**Finding a target ionisation energy among single layers**

We search 12 single layers for an ionisation energy of 8.62 eV, within 0.10 eV. Each candidate is calculated in turn with HSE06@PBE in GPAW 26.7.0. Before these calculations, the structures were relaxed with a different method, PBE. For each candidate, the band gap is known from earlier work. The table collects these results.

```
candidate  band gap (eV)
InI                 2.72
ZnSiCl6             5.28
InBr                3.07
SnPbBr4             2.99
AlInCdTe4           0.85
InCl                3.51
CdI2                3.35
Sn2Pb2SO3           2.78
SnBrN               2.20
Pb4SO3              2.59
Al3Se2S             2.76
YCl3                6.74
```

The choice follows a trend seen in earlier results for single layers. Those with a larger band gap mostly have a higher ionisation energy.

The first candidate is InCl. Its ionisation energy comes out at 5.76 eV.

Since the result is too low, YCl3 comes next. Its band gap of 6.74 eV is larger. The calculation gives 9.39 eV.

This lies above the target. We therefore try ZnSiCl6, whose band gap is smaller, at 5.28 eV. Its result is 8.62 eV.

This crystal meets the target of 8.62 eV. No more candidates need testing.